Among 11 crystals that contain vanadium, we look for one with an elastic constant C44 of 33.9 GPa ± 3.0 GPa. Candidates are calculated one by one with SevenNet-l3i5 in SevenNet. Earlier calculations give the volume per atom of each candidate:

```
candidate       structure  volume per atom (Å³)
HfVN2              P4/mmm                 10.54
TiVCN              P4/mmm                  9.36
Zr4TaV3C4N4          P3m1                 11.39
V4SeS7                R3m                 18.57
V3Si                Pm-3n                 13.04
VCo3Si4                R3                 11.66
HfVCN                P3m1                 10.56
VZn3           Cu3Au type                 14.07
VNiSb        half-Heusler                 17.13
Zr2VMo2N5             R3m                 10.87
TaVWC3               P3m1                 10.26
```

The choice follows a trend from earlier results for crystals that contain vanadium: where the volume per atom is larger, the elastic constant C44 is mostly lower. For VCo3Si4, the first candidate, the calculated elastic constant C44 is 75.3 GPa. The last result is above the target, so VZn3 follows, whose volume per atom of 14.07 Å³ is larger. It yields 72.8 GPa. The value is too high. Moving to a larger volume per atom, we take VNiSb, whose volume per atom is 17.13 Å³, and obtain 35.0 GPa. That matches the target of 33.9 GPa, and the search among the crystals stops here.